We look for the isotropic strain that gives TlAs (CsCl type) a pressure of 3.4 GPa, within 0.6 GPa. Each run is a PBEsol calculation in the unnamed code. Runs were possible at a fixed set of settings only. These were -4.17, -2.55, -1.54 and +1.46 %.

The first run is at +1.46 %. It gives -2.2 GPa. The current value is too low. Here the physics helps, since compressing the lattice raises the pressure. The next setting is therefore -1.54 %. It gives 3.0 GPa. The value is within the tolerance. No further runs are needed.